Exercise: at which share of Ni replaced by Co does the Poisson's ratio of MnNi6Pt (Fm-3m) reach 0.267, within 0.001? Calculations with MACE-MPA-0 in MACE answer this. Runs are possible only at 33.3, 66.7, 83.3 and 100 %.

We begin at 33.3 % and obtain 0.281. An end setting was used first and its value is too high. Only one side is left to search, and 83.3 % comes next, with 0.264. A linear estimate gives about 74 %. The nearest setting that can be run is 66.7 %. It gives 0.267. This matches 0.267 within the tolerance, which ends the search.